The task is to bring the density of FeAs (Pnma) to 8.49 g/cm³, within 0.02 g/cm³, by changing the biaxial strain in the (001) plane. Each run is a PBEsol calculation in VASP 6.6.1. The available settings are -1.6, -0.8, 0, +0.8 and +1.6 %. Runs at any other setting are not possible.

At 0 %, the first run gives 8.41 g/cm³. The last run gives a value that is too low. The next setting follows from the fact that stretching a crystal usually lowers its density. It is −1.6 %, and it gives 8.57 g/cm³. The linear estimate from the last two runs is about −0.80 %. The closest setting we can use is −0.8 %. There the result is 8.49 g/cm³. The result lies within the tolerance of the target value. We stop.

All runs described above are listed here in order.

```
strain (%),density (g/cm³)
0,8.41
-1.6,8.57
-0.8,8.49
```